# Target volume per atom of CaCu2Si2 (I4/mmm) reached through the pressure

Calculations with LDA in CP2K 2026.2 are used to find the pressure at which CaCu2Si2 (I4/mmm) has a volume per atom of 15.11 Å³, to within 0.05 Å³. No settings other than 0, 2, 4, 6 and 8 GPa were considered in the runs.

The first calculation, at 0 GPa, results in 15.37 Å³. So far the value is too high. 2 GPa is tried next, since pressure lowers the volume per atom. It gives 15.10 Å³.

At 2 GPa, a value of 15.10 Å³ is found, which meets the target. The search required two runs. For exactly 15.11 Å³, interpolation between the runs suggests a setting of about 1.93 GPa.